**Search over biaxial strain in the (0001) plane for a chosen strain normal to the plane of TiTaW2Mo4 (R-3m)**

For TiTaW2Mo4 (R-3m) we search for the biaxial strain in the (0001) plane that gives a strain normal to the plane of -0.6 % within 0.1 %. Each run is a PBEsol calculation in VASP 6.6.1. Runs are possible only at -1, -0.5, +0.5 and +1 %.

The first run, at -0.5 %, gives 0.6 %.

The current result is too high. It helps to recall that a crystal that is stretched in a plane usually gets thinner across it. Following that, we moved to +0.5 %, with a result of -0.5 %. That is within the tolerance, so the search ends here.